### Finding the strain along [100] under uniaxial stress that gives Al7InN8 (Cm) a chosen band gap

This search looks for the strain along [100] under uniaxial stress at which the band gap of Al7InN8 (Cm) equals 2.661 eV, to within 0.009 eV. All runs are done with LDA in CP2K. The structures were relaxed with a different method, PBEsol, before these calculations. A run can be set up at -0.8, 0, +0.8 and +1.6 %, but not at any other setting.

The first setting is 0 %, and it gives 2.726 eV. The result is too high, but a single run does not show the direction. The next run, at +1.6 %, gives 2.598 eV.

By a linear estimate from the last two runs, the target lies at about +0.81 %. The next run uses the nearest setting, +0.8 %, and gives 2.663 eV. This is within the tolerance. The search is complete.